Search for the thickness of a film with (11-20) faces that brings the surface energy of HfNbC2 (P-6m2) to 3.607 J/m², within 0.004 J/m², using PBEsol calculations in Quantum ESPRESSO. Only 4.8, 6.4, 8 and 9.6 Å can be run, and nothing else is available.

Began at 9.6 Å and got 3.693 J/m².
An end setting was used first and its value is too high. Only one side is left to search, and 6.4 Å comes next, with 3.659 J/m².
The change was in the right direction but too small. Continued to 4.8 Å, which gives 3.609 J/m².
Inside the tolerance, so search finished. Total: three runs.

For reference, the full list of runs, in the sequence they were done:

| thickness (Å) | surface energy (J/m²) |
|---|---|
| 9.6 | 3.693 |
| 6.4 | 3.659 |
| 4.8 | 3.609 |